Calculations with PBEsol in GPAW 26.7.0 are used to find at which biaxial strain in the (110) plane the in-plane stress of SiGe2 (I-4m2) comes to -1.4 GPa, within 0.3 GPa. Runs are possible only at -2, -1, +1 and +2 %.

We start at +1 %. The result is 1.4 GPa. The current result is too high. It is known that more stretching needs more tensile stress. This points to -2 %, which gives -3.1 GPa.

Drawing a straight line through the last two results gives about -0.9 %. At -1 %, the nearest setting, the result is -1.5 GPa. This lies within the tolerance. The search stops here, after three runs.